Target: a maximum zone-centre phonon frequency without LO shift of 256.42 cm⁻¹, within 20.00 cm⁻¹, among 8 crystals of three elements. Candidates were calculated one by one with HSEsol in the unnamed plane-wave code. The table gives the volume per atom of each candidate, taken from earlier calculations.

| candidate | structure | volume per atom (Å³) |
|---|---|---|
| Y3CdN | Pm-3m | 21.9 |
| Y3ZnN | Pm-3m | 21.2 |
| SrNiBr6 | R-3m | 29.5 |
| GaNi5P | P4/mmm | 10.9 |
| CdPbS2 | P4/mmm | 22.7 |
| GaRh5P | P4/mmm | 13.4 |
| LaLuO3 | Pnma | 14.3 |
| ZrSiO4 | I4_1/amd | 10.7 |

Earlier results for crystals of three elements suggest that the maximum zone-centre phonon frequency without LO shift is mostly lower where the volume per atom is larger, and the search uses this as a guide.

1. For CdPbS2, the first candidate, the maximum zone-centre phonon frequency without LO shift is 183.87 cm⁻¹.
2. The value is too low, so the next candidate, Y3ZnN, has a smaller volume per atom (21.2 Å³). It yields 384.80 cm⁻¹.
3. Linearly, the target should lie at a volume per atom of about 22.2 Å³. The nearest remaining crystal is Y3CdN (21.9 Å³), which gives 356.86 cm⁻¹.

The closest result was 183.87 cm⁻¹, obtained for CdPbS2. That is not close enough, as the results and the guiding rule indicate a volume per atom between 21.9 Å³ and 22.7 Å³, and no candidate left untried lies in that range. The search therefore closes without a result.